The aim is to find the pressure at which ZrTiO4 (P-4m2) has a volume per atom of 9.7 Å³, to within 0.1 Å³. Runs are made with TPSS in VASP. Only the following settings can be run: 0, 5, 10 and 20 GPa.

We start at 0 GPa and obtain 10.6 Å³. So far the result is too high. From physics we know that pressure lowers the volume per atom. Following that, the next run is at 10 GPa, which gives 10.1 Å³. A linear estimate through the two latest runs points to about 18.0 GPa. Taking the nearest setting, 20 GPa, we obtain 9.7 Å³. Since this lies within the tolerance, the setting is accepted and the search ends.

For reference, here are the runs described above, listed in the order they were done.

| pressure (GPa) | volume per atom (Å³) |
|---|---|
| 0 | 10.6 |
| 10 | 10.1 |
| 20 | 9.7 |